**Finding the biaxial strain in the (111) plane that gives Mg2OsH6 (Fm-3m) the wanted minimum direct gap**

The question is at which biaxial strain in the (111) plane the minimum direct gap of Mg2OsH6 (Fm-3m) reaches 3.299 eV, within 0.005 eV. I answered it with PBEsol calculations in GPAW. At the moment the only settings I can compute are -1.5, 0, +1.5 and +3 %.

Starting at 0 %, I got 3.286 eV.
That lies below the target. A second run at +3 % was needed to find the direction. It gives 3.200 eV.
The result moved away from the target. The next run, at −1.5 % on the other side, gives 3.299 eV.
This one is within the tolerance. The search is finished.